## How the minimum direct gap of Li4BrCl3 (C2/m) depends on biaxial strain in the (010) plane: status of the search

For Li4BrCl3 (C2/m), I want to know at which biaxial strain in the (010) plane the minimum direct gap equals 7.54 eV to within 0.04 eV. I run GPAW with PBE0@PBE at a series of settings to find out. I did not relax the structures in this step. They come from an earlier relaxation with PBEsol. For this question I am limited to the settings -2.4, -1.2, 0, +1.2 and +2.4 %, and I cannot place runs between them.

I started at 0 %, which gives 7.65 eV. That is too high, but from one run I cannot yet say which way the setting should change. A second run at +1.2 % gives 7.47 eV. I found no setting that works. The target of 7.54 eV falls between the results for 0 % and +1.2 %, and there is no available setting between these two. Both results miss the tolerance. The closest is +1.2 %, at 7.47 eV. Interpolating linearly, I estimate that the target would be reached at about +0.7 %.